**Matching a set density across crystals that contain zinc**

The question is which of 11 crystals that contain zinc has a density of 5.703 g/cm³, within 0.100 g/cm³. The density is calculated for one candidate at a time with PBEsol in VASP. Already known for all candidates is the mean atomic mass. It appears in the table.

| candidate | mean atomic mass (u) |
|---|---|
| ZnPt3S4 (Pm-3m) | 97.36 |
| ZnS2 (Pa-3) | 43.17 |
| BaZn (CsCl type) | 101.36 |
| K2ZnI4 (P4/mmm) | 93.03 |
| ZnS (Cmcm) | 48.72 |
| KZnF3 (cubic perovskite) | 32.29 |
| Sr3Zn (Cu3Au type) | 82.06 |
| Zn2SeS (P-4m2) | 60.45 |
| MgZn3 (P-6m2) | 55.11 |
| Mg7ZnS8 (P1) | 30.75 |
| LaZn2 (Imma) | 89.89 |

Among crystals that contain zinc, a higher mean atomic mass mostly goes with a higher density. This rule comes from earlier results. It is used to pick the next candidate.

The calculation for KZnF3 comes first. Its density is 4.017 g/cm³. The value is too low. The search moves to a higher mean atomic mass. For MgZn3, with 55.11 u, the result is 5.720 g/cm³. This is the crystal sought. The search stops after two runs.